We search 14 films with (100) faces for one with an ionisation energy of 10.009 eV to within 0.200 eV. Candidates are calculated one after another using HSE06@PBE in GPAW. Prior to these calculations, the structures were relaxed with PBE. The table below lists the band gap of the candidates, as obtained in earlier calculations.

| candidate | crystal structure | film | band gap (eV) |
|---|---|---|---|
| MgO(100) | P4_2/mnm | 13.9 Å | 4.502 |
| Ge4Se5S3(100) | C2 | 15.3 Å | 2.266 |
| AlGa4P5(100) | Imm2 | 7.8 Å | 2.029 |
| Zn4CdSe4S(100) | Imm2 | 4.1 Å | 3.256 |
| Si2Ge3Sn(100) | I-4m2 | 8.2 Å, H-capped | 1.487 |
| Al2Ga3As3P2(100) | Imm2 | 4.0 Å | 2.567 |
| Al4GaAs2P3(100) | Imm2 | 4.0 Å | 2.818 |
| KAlF4(100) | I-4m2 | 14.6 Å | 8.361 |
| Ga5SbP4(100) | Imm2 | 8.0 Å | 1.789 |
| SnO2(100) | rutile | 9.7 Å | 2.975 |
| LaNbSi2O8(100) | I-4m2 | 6.9 Å | 4.398 |
| ZnSiO3(100) | C2/m | 5.9 Å | 4.898 |
| SiO2(100) | rutile | 14.8 Å | 6.519 |
| Al3GaO6(100) | – | 12 Å, Ga at the surface | 5.288 |

Among films with (100) faces, a larger band gap has mostly gone together with a higher ionisation energy in earlier results, and the choice of candidates is guided by this.

For Zn4CdSe4S(100), the first candidate, the ionisation energy comes out as 6.585 eV. The value falls short of the target, so we turn to a larger band gap and calculate KAlF4(100) (8.361 eV), which yields 10.764 eV. Because this is too high, the search moves to Al3GaO6(100), a crystal with a smaller band gap of 5.288 eV. Its result is 8.481 eV. Because this is too low, the search moves to SiO2(100), a crystal with a larger band gap of 6.519 eV. Its result is 9.926 eV. With this result, the crystal sought has been found, after four runs in total.